# Which of the crystals that contain molybdenum has the wanted minimum direct gap

The task is to find, among 12 crystals that contain molybdenum, one with a minimum direct gap of 1.5 eV, within 0.1 eV. Candidates are calculated one by one with vdW-DF-cx in SIESTA 5.4.2. Structure relaxation was done separately, with rev-vdW-DF2.

For guidance, here is the known mean atomic mass of each candidate:

```
candidate	structure	mean atomic mass (u)
MoTeSe	P6_3mc	101
WMo3Te6Se2	Cm	116
WMoTe2Se2	P3m1	115
WMoTe3S	Pmc2_1	116
WMoTe3Se	P3m1	124
MoO3	P2_1/m	36
W2Mo2Te7Se	P3m1	128
MoTe2	P6_3/mmc	117
MoSe2	P6_3/mmc	85
MoS2	P6_3/mmc	53
WMoS4	P-6m2	68
Mo4Te7S	Cm	109
```

Earlier results for crystals that contain molybdenum show that a higher mean atomic mass mostly goes with a smaller minimum direct gap. This guides the choice among these candidates.

For the first candidate, MoTe2, the minimum direct gap is 1.0 eV. Since the result is too low, the next choice is MoSe2, with a lower mean atomic mass of 85 u. The calculation gives 1.4 eV. Its result meets the target of 1.5 eV. This crystal is the answer.